## Search over the biaxial strain in the (0001) plane for a target maximum zone-centre phonon frequency without LO shift of MoSe2 (P6_3/mmc)

This search looked for the biaxial strain in the (0001) plane that gave MoSe2 (P6_3/mmc) a maximum zone-centre phonon frequency without LO shift of 339.7 cm⁻¹, within 0.5 cm⁻¹. The maximum zone-centre phonon frequency without LO shift was calculated with MACE-MPA-0+D3(BJ), using MACE 0.3.16. Calculations could be done only for the settings -2, -1, 0, +1 and +2 %, and no values between or beyond these were available.

At 0 %, the first calculation gave 336.6 cm⁻¹.

The value was below the target. Since one run could not show the direction, a second run was made at -2 %, which gave 340.0 cm⁻¹.

This was within the tolerance of the target, so the search ended.

From an interpolation between the runs, exactly 339.7 cm⁻¹ would be reached at about -1.82 %.